### Dependence of the volume per atom of NbW (Cmmm) on strain along [010] under uniaxial stress

The aim is to find the strain along [010] under uniaxial stress for which NbW (Cmmm) has a volume per atom of 16.46 Å³, to within 0.01 Å³. Calculations with PBEsol, carried out in VASP 6.6.1, serve this purpose. For this purpose, computations are limited to the values -1.5, -0.75, 0, +0.75 and +1.5 %.

At 0 %, the first run produces a value of 16.42 Å³. The result so far is too low. The relation that stretching a crystal usually gives it more volume determines the side on which the search continues, and the calculation at +0.75 % yields 16.46 Å³. The value falls within the accepted tolerance, which brings the search to an end after two runs.